### Identification of a crystal with a specified maximum zone-centre phonon frequency without LO shift among crystals of space group P3m1

Among 13 crystals of space group P3m1, a crystal with a maximum zone-centre phonon frequency without LO shift of 419 cm⁻¹ ± 20 cm⁻¹ is sought. Candidates are calculated one after another using UPET 0.3.1 at the PET-OMat-S level. The volume per atom of each candidate is known from earlier calculations and is listed below.

\begin{tabular}{lr}
\hline
candidate & volume per atom (Å³) \\
\hline
In3SbP2 & 29.6 \\
Zr2TiMoN4 & 11.2 \\
Ca3SiSe & 29.0 \\
EuGeN2 & 16.3 \\
AlBiAsP & 28.3 \\
InCuAuBi & 22.6 \\
HfSi2C3 & 12.4 \\
Sc2CS & 20.1 \\
AlGa2Sb2N & 23.4 \\
InAuTe2 & 34.8 \\
InCoNi & 13.9 \\
ZnPb2Te2S & 36.0 \\
MgSnO2 & 16.0 \\
\hline
\end{tabular}

Earlier results for crystals of space group P3m1 show that those with a larger volume per atom mostly have a lower maximum zone-centre phonon frequency without LO shift. This is used to guide the choice of candidates. A first calculation for ZnPb2Te2S gave a maximum zone-centre phonon frequency without LO shift of 217 cm⁻¹. To bring the value up, the next pick had a smaller volume per atom. It was AlBiAsP, whose volume per atom was 28.3 Å³, and the result was 423 cm⁻¹. The target of 419 cm⁻¹ is thereby met within the tolerance, and this crystal is identified as the one sought.